### Screening of crystals that contain gallium for a given minimum direct gap

This report covers a search among 11 crystals that contain gallium for a minimum direct gap of 1.55 eV within 0.10 eV. Each candidate is calculated separately with LDA in CP2K 2026.2. The geometries were taken from a previous relaxation with r2SCAN. Values of mean atomic mass, available for all candidates, are given in the following table.

```
candidate     structure  mean atomic mass (u)
Ga3In2N5            R3m                    51
ScGaCu2O4         P-3m1                    38
Ga5As3P2           Imm2                    64
Y3Sc2GaN6          P2/m                    43
Sc3Al2GaN6         Amm2                    29
MgAl2Ga2CdO8       Imm2                    33
Ga5InP6            P3m1                    54
GaB4N5              R3m                    18
Sc2AlGaO6         P-6m2                    28
AlGa2In2P5        I-4m2                    55
ScAl2GaO6            R3                    26
```

Guiding rule, from earlier results for crystals that contain gallium: the mean atomic mass and the minimum direct gap mostly move in opposite directions, so a higher mean atomic mass points to a smaller minimum direct gap.

The first candidate is Sc3Al2GaN6. Its minimum direct gap comes out as 1.69 eV. Since the result is above target, MgAl2Ga2CdO8 is chosen for its higher mean atomic mass of 33 u. It gives 2.77 eV. Against the rule of thumb, the result for MgAl2Ga2CdO8 increased the distance to the target. Mean atomic mass does not account for everything, so further candidates are calculated. Since the result is above target, Y3Sc2GaN6 is chosen for its higher mean atomic mass of 43 u. It gives 0.28 eV. By a linear estimate the target corresponds to a mean atomic mass of about 38 u. The nearest remaining candidate, ScGaCu2O4 (38 u), gives 1.57 eV. That matches the target of 1.55 eV, so this crystal is the one sought. The search is complete after four runs.